The question addressed is which of 12 point defects in crystals that contain selenium reaches a defect formation energy of 2.9 eV, within 0.1 eV. The defect formation energy is obtained candidate by candidate from PBE calculations in CP2K. Values of the maximum shift of a host atom from earlier calculations are listed below for all candidates.

| candidate | crystal structure | defect | max. shift of a host atom (Å) |
|---|---|---|---|
| B2SeC | R3m | Se vacancy, cell of 27 atoms | 0.31 |
| MgPb3Se4 | R-3m | Pb vacancy (site 2 of 2), cell of 31 atoms | 0.11 |
| Hf2Sn2SeS7 | Cm | Hf vacancy, cell of 23 atoms | 0.97 |
| Cd5TeSe4 | R3m | Se vacancy (site 4 of 4), cell of 29 atoms | 0.92 |
| Sb2TeSeS | – | Te vacancy (3-fold site), sheet, cell of 19 atoms | 0.35 |
| ZnHg2SeS2 | P3m1 | Hg-on-Zn antisite, cell of 24 atoms | 0.19 |
| Zn3SeS2 | Cm | S vacancy (site 1 of 2), +1.2% biaxial strain in the (11-20) plane, cell of 23 atoms | 0.66 |
| CdHg2Te2Se | P3m1 | Se-on-Te antisite (next to 1 Cd and 3 Hg), cell of 24 atoms | 0.15 |
| GaInTeSe | – | Se-on-Te antisite, sheet, cell of 36 atoms | 0.07 |
| PtSe2 | – | Pt-on-Se antisite, sheet, cell of 36 atoms | 0.03 |
| BiSbTe2Se | – | Te-on-Sb antisite, sheet, cell of 20 atoms | 0.31 |
| PtSnSeS3 | Ima2 | Se-on-S antisite (next to 2 Pt and 1 Sn), cell of 24 atoms | 0.04 |

Among point defects in crystals that contain selenium, a larger maximum shift of a host atom has in earlier results mostly gone with a higher defect formation energy, and the selection is guided accordingly.

Starting with the Te-on-Sb antisite in BiSbTe2Se, one obtains a defect formation energy of 1.0 eV. The value is below the target. A larger maximum shift of a host atom is therefore sought, and the Se vacancy in Cd5TeSe4 (0.92 Å) is calculated next, giving 2.6 eV. Since the result is too low, the search moves to a larger maximum shift of a host atom. The candidate the Hf vacancy in Hf2Sn2SeS7, whose maximum shift of a host atom is 0.97 Å, gives 6.0 eV. On the basis of the results so far and the rule that guided the search, the wanted crystal should have a maximum shift of a host atom between 0.92 Å and 0.97 Å. None of the remaining untried candidates lies in that range, so the search ends here without a match. The closest result was that of the Se vacancy in Cd5TeSe4, with 2.6 eV.